Target: a lattice parameter a of 3.5020 Å for Y2GaAg (P4/mmm), within 0.0050 Å. The setting to vary is the pressure. All runs use PBE in CP2K. Only 0, 1.5, 3 and 6 GPa can be used. Other settings are not available for runs.

The opening run uses 0 GPa. It yields 3.5581 Å. So far the result is too high. Since pressure usually shortens the lattice parameters, the search moves to 1.5 GPa. That run gives 3.5303 Å.

A straight line through the last two runs reaches the target at about 3.0 GPa. The nearest available setting is 3 GPa. It gives 3.5052 Å. The result meets the target of 3.5020 Å within the tolerance. The search stops after three runs.